The pressure is sought at which CdNiO4 (Imma) has a lattice parameter b of 6.565 Å, with a tolerance of 0.060 Å. Calculations with PET-OMAD-S in UPET decide the question. Only the settings 0, 3, 6 and 9 GPa can be computed.

A first calculation at 0 GPa returns 7.153 Å. The setting 6 GPa is chosen next, since the value so far is too high and pressure usually shortens the lattice parameters. The calculation at 6 GPa gives 6.287 Å.

From the last two runs a linear estimate gives about 4.1 GPa, so the next run is at 3 GPa, the nearest setting to it. It returns 6.524 Å. With this result the target of 6.565 Å is reached within the tolerance, and the search stops.